Calculations with PBE, run in VASP, are used here to find which of 15 crystals that contain tin has a volume per atom of 11.79 Å³, within a tolerance of 0.50 Å³, testing one candidate at a time.

The mean atomic mass needs no new calculation, since it is known for every candidate. Here it is.

```
candidate,mean atomic mass (u)
Hf3GeSn2 (P-6m2),140.92
ZrZn4SiGeSnN8 (P1),42.76
LiFeSnO4 (I-4m2),35.07
Mg6CdSn (P4/mmm),47.12
Ba2TiSnO6 (P4/mmm),53.72
Hf2WSnS8 (C2/m),76.33
Pt3Sn (Cu3Au type),175.99
InNi6Sn (P4/mmm),73.21
Pt6SiGeSn (P-6),154.43
Si3GeSn4 (Pmm2),78.97
TiCoSn (P6_3/mmc),75.17
ZnSnO3 (Ibam),46.42
Ge6Sn3Te3SeS5 (P31m),78.55
Ge7Sn2C3 (P3m1),65.16
Ca3NiCu7Sn4 (P6_3mc),73.24
```

Previous results for crystals that contain tin point to a pattern. Those with a higher mean atomic mass tend to have a larger volume per atom, and this pattern steers the search.

The calculation for Hf2WSnS8, the first candidate, gives 23.27 Å³.

Too high, so we move to a lower mean atomic mass. The choice is LiFeSnO4, whose mean atomic mass is 35.07 u, and its result is 11.62 Å³.

With this, the target of 11.79 Å³ is met within the tolerance, and the search among the crystals is over.